Exercise: at which strain along [1-100] under uniaxial stress does the minimum direct gap of Al2InN3 (P3m1) reach 0.39 eV, within 0.01 eV? Calculations with PBEsol in VASP answer this. The search is restricted to -3, -2, -1 and 0 %, since no other settings can be run.

We begin at −1 % and obtain 0.52 eV. Too high. A single run does not tell the direction, so we try −2 % as well and get 0.46 eV.

A straight line through the last two runs reaches the target at about −3.2 %. The nearest available setting is −3 %, which gives 0.39 eV. The result meets the target 0.39 eV within the tolerance, so no further run is needed.

The following table summarizes every run described above, in order.

| strain (%) | minimum direct gap (eV) |
|---|---|
| −1 | 0.52 |
| −2 | 0.46 |
| −3 | 0.39 |